### Selecting among crystals that contain hydrogen by their density of states near the Fermi level

Among 13 crystals that contain hydrogen, we look for one with a density of states near the Fermi level of 0.13 states/eV per atom, within 0.03 states/eV per atom, calculating the density of states near the Fermi level with PBEsol in FLEUR MaX-R8.1 for one candidate at a time. The crystal structures had been relaxed with r2SCAN before these calculations. Below, the candidates are listed together with their known mean atomic mass.

| candidate | structure | mean atomic mass (u) |
|---|---|---|
| ZnAuH2 | P4/mmm | 66.1 |
| LiCdH2 | P4/mmm | 30.3 |
| TiH2 | I4/mmm | 16.6 |
| LaH3 | Fm-3m | 35.5 |
| HfH2 | I4/mmm | 60.2 |
| TiH2 | rutile | 16.6 |
| NbH | I4/mmm | 47.0 |
| VH | rock salt | 26.0 |
| ZnAgH2 | P4/mmm | 43.8 |
| TiH2 | fluorite | 16.6 |
| TiSnH6 | Fm-3m | 21.6 |
| InH2F | P4/mmm | 34.0 |
| LuH2 | fluorite | 59.0 |

In earlier results for crystals that contain hydrogen, candidates with a higher mean atomic mass mostly had a lower density of states near the Fermi level, so we let the mean atomic mass steer the search.

For ZnAgH2, the first candidate, we obtain 0.17 states/eV per atom.

This is too high, so we turn to a crystal with a higher mean atomic mass: NbH, whose mean atomic mass is 47.0 u. It gives 0.53 states/eV per atom.

The rule of thumb fails for NbH, whose result moved away from the target. The mean atomic mass is clearly not all that counts, but we keep going. Since the value is too high, the next candidate should have a higher mean atomic mass. We chose ZnAuH2, with 66.1 u, and found 0.14 states/eV per atom.

This is within the tolerance of the target value, so this crystal is the one we were looking for, found after three runs.